Using PBEsol in the unnamed code, I went through 9 films with (100) faces one at a time to find one with an ionisation energy of 4.4 eV, allowing 0.1 eV. For each candidate, the band gap from earlier calculations is shown in the table.

| candidate | crystal structure | film | band gap (eV) |
|---|---|---|---|
| NbAlO4(100) | P2_1 | 9.7 Å | 2.54 |
| In5As4P(100) | I-4 | 19.1 Å | 0.56 |
| Zn4TeSe2S(100) | I-42m | 5.7 Å | 2.09 |
| CsRbO2(100) | Imm2 | 4.2 Å | 1.07 |
| GaInTe5(100) | I-4 | 7.9 Å | 1.18 |
| AlCu2BS4(100) | I-4 | 7.6 Å | 0.99 |
| Si3SnH(100) | – | 13 Å, H-capped, H at the surface | 0.79 |
| Ga3As2P(100) | Imm2 | 5.9 Å | 0.19 |
| Li2VAlO4(100) | Pmmn | 6.1 Å | 0.19 |

In earlier results for films with (100) faces, the ionisation energy was mostly higher when the band gap was larger, which I used to pick the next candidate.

First I calculated Zn4TeSe2S(100). Its ionisation energy was 5.8 eV. That was too high, so I took a crystal with a smaller band gap next: GaInTe5(100), with a band gap of 1.18 eV. It gave 5.3 eV. The result was above the target, so the next candidate needed a smaller band gap. I chose Si3SnH(100) (0.79 eV), which gave 4.6 eV. A linear estimate from the previous two results put the target at a band gap near 0.68 eV. Next was In5As4P(100), whose band gap of 0.56 eV was the closest left, and it came out at 4.4 eV. That was within the tolerance of the target, so this crystal was the one I was looking for.